This search goes through 9 crystals of space group P-3m1 that contain sulfur to find an effective hole mass of 0.79 mₑ, within 0.02 mₑ. One candidate is calculated at a time, using PBE in VASP. Known values of the band gap, from earlier calculations, are listed for each candidate below.

```
candidate,band gap (eV)
Ge3Te2S,0.32
ScGaAu2S4,0.81
CdPb2S3,0.83
CsAu3S2,2.36
Sc2GaInS6,0.40
CsCu3S2,1.76
MgCd2Se2S,0.37
La2SO2,3.07
MgPb2Se2S,0.61
```

The search relies on a trend seen in earlier results for crystals of space group P-3m1 that contain sulfur. Those with a larger band gap mostly have a larger effective hole mass.

First comes MgPb2Se2S, with an effective hole mass of 0.19 mₑ. Since the value is too low, CsAu3S2 is chosen next for its larger band gap, 2.36 eV. It gives 0.70 mₑ. The result is below the target. A crystal with a larger band gap is next, La2SO2 at 3.07 eV, and it gives 1.66 mₑ. The search ends without a match. Based on the results so far and the rule that guided the search, the wanted crystal should have a band gap between 2.36 eV and 3.07 eV. None of the untried candidates falls in that range. The closest result was that of CsAu3S2, at 0.70 mₑ.